### Determination of the strain along [001] under uniaxial stress that gives IrO2 (rutile) a prescribed basal-plane Drude plasma energy

The aim is to establish the strain along [001] under uniaxial stress for which the basal-plane Drude plasma energy of IrO2 (rutile) lies within 0.010 eV of 4.309 eV. To this end, runs at several settings were made with r2SCAN in the unnamed plane-wave code. The available settings are restricted to -3, -1.5, 0, +1.5 and +3 %, and no intermediate values can be computed.

At 0 %, the starting point, the result is 4.233 eV.

The result lies below the target. To establish which way to move, a second run is made at -1.5 %, yielding 4.287 eV.

The previous step was in the correct direction but insufficient. Continuing to -3 % gives 4.338 eV.

The target of 4.309 eV lies between the results for the neighbouring settings -3 % and -1.5 %, but neither result is within the tolerance. The closer of the two is -1.5 %, with 4.287 eV. A straight line between the two results reaches the target at about -2.1 %.